At which biaxial strain in the (0001) plane does the maximum atomic spin moment of TiMnO3 (R-3) come to 4.099 μB, within 0.006 μB? I tried to answer this with PBEsol calculations in VASP. I could only run the calculations at -4.5, -3, -1.5 and 0 %, so the answer has to come from those settings.

I started at 0 % and got 4.228 μB. At the edge of the available range, the first setting gives a value above the target. The search is thus restricted to one side. Setting −1.5 % is tried next and yields 4.192 μB.

By a straight line through the last two points, the target should lie around −5.4 %. At −4.5 %, the nearest setting, the result is 4.103 μB. That result lies within the tolerance, so three runs were all it took.